I wanted to find the pressure at which ZrC (rock salt) has a volume per atom of 12.949 Å³, give or take 0.020 Å³, and used PBE in VASP to get there. Keep in mind that I can only compute at 0, 2, 4 and 6 GPa.

At 0 GPa the first calculation gives 13.066 Å³. At this point the value is too high. Since pressure lowers the volume per atom, I moved to 2 GPa, which gave 12.951 Å³. This is close enough to 12.949 Å³, so no further runs were needed.